The density is to be 6.8 g/cm³, within 0.3 g/cm³, for one of 12 crystals of space group R-3m. Candidates are calculated singly with LDA, using VASP.

Known values of mean atomic mass for the candidates:

```
candidate   mean atomic mass (u)
Ge2Sn2Se3S                  81.5
MgIn                        69.6
Ca2HN                       23.8
GeBi2Te4                   143.0
NbAgN2                      57.2
Al4C3                       20.6
Si2CN                       20.5
K2CdSe2O6                   40.4
NiAg                        83.3
Ti2NiRuSi2                  51.9
BaSrCuBrO2                  66.7
HfTaC2                      95.9
```

Earlier results for crystals of space group R-3m show that those with a higher mean atomic mass mostly have a higher density. This guides the choice. The calculation for BaSrCuBrO2, taken first, gives 4.8 g/cm³. The value is too low. Moving to a higher mean atomic mass, NiAg (83.3 u) gives 10.6 g/cm³. A straight line through the last two results puts the target at a mean atomic mass of about 72.4 u. Of those left, MgIn is nearest (69.6 u) and gives 5.2 g/cm³. Linearly, the target corresponds to a mean atomic mass of about 73.7 u. Among the remaining crystals, Ge2Sn2Se3S, with 81.5 u, is nearest. It gives 6.0 g/cm³. Conclusion: the search, which took four runs, did not turn up a suitable crystal. By the guiding rule and the values obtained, the mean atomic mass ought to lie between 81.5 u and 83.3 u. No untried candidate is in that range. The result nearest to it came from Ge2Sn2Se3S, at 6.0 g/cm³.